Finding the biaxial strain in the (001) plane that gives NiW (P4/mmm) the wanted in-plane stress

The goal is an in-plane stress of 6.2 GPa, within 0.6 GPa, for NiW (P4/mmm). The setting to adjust is the biaxial strain in the (001) plane, and each run uses PBEsol in VASP 6.6.1. Keep in mind that calculations are possible at -1.6, -0.8, +0.8 and +1.6 % only.

A first calculation at -1.6 % yields -5.9 GPa. So far the result is too low, and it is known that more stretching needs more tensile stress. The search therefore continues with -0.8 % and obtains -3.0 GPa. Taking a straight line through the last two points, the target falls at about +1.74 %. Running at the nearest setting, +1.6 %, gives 6.5 GPa. This result lies within the tolerance, and the search ends here.